The question was at which pressure the lattice parameter c of Al2GaIn4P7 (R3m) reached 69.7858 Å, within 0.0300 Å. We answered it with PBE calculations in SIESTA. The answer had to come from runs at 0, 0.5, 1 and 2 GPa. Those were the only settings allowed.

The first run was at 0.5 GPa. It gave 70.2519 Å.

We had a value that was too high. The physics was clear: pressure usually shortens the lattice parameters. So 2 GPa came next. Its result was 69.7801 Å.

That met the tolerance. The search was over after two runs.

The runs, interpolated, put exactly 69.7858 Å at about 1.982 GPa.